## Search over biaxial strain in the (10-10) plane for a chosen mean nearest-neighbour distance of CoRh (WC type)

For CoRh (WC type), the biaxial strain in the (10-10) plane is varied until the mean nearest-neighbour distance reaches 2.5832 Å within 0.0040 Å. All runs use PBEsol in the unnamed plane-wave code. The set of permitted settings is limited to -2.4, -1.2, 0, +1.2 and +2.4 %.

A first calculation at 0 % gives 2.5628 Å. +1.2 % is chosen next because the value is too low and stretching a crystal usually moves its atoms apart. The calculation returns 2.5824 Å. With this result inside the tolerance, the workflow finishes after two runs.